The aim is to determine the shear strain between [110] and [001] for which AlB3N4 (P-43m) attains a band gap of 5.203 eV, within a tolerance of 0.006 eV. The calculations are carried out in tblite with GFN1-xTB. Calculations are available only at the following settings: 0, +1.12, +2.25 and +3.38 %.

The initial setting is 0 %, and the corresponding result is 5.228 eV. At the extreme setting used first, the value was too high. This leaves only the settings on one side to be tried. The run at +2.25 % gives 5.161 eV. From the last two runs, a linear estimate puts the target at about +0.8 %. Of the settings available, +1.12 % lies closest, and there the result is 5.202 eV. This lies within the tolerance around the target of 5.203 eV, and the search ends after three runs.

The following table records every run discussed here, in the sequence of execution.

| strain (%) | band gap (eV) |
|---|---|
| 0 | 5.228 |
| 2.25 | 5.161 |
| 1.12 | 5.202 |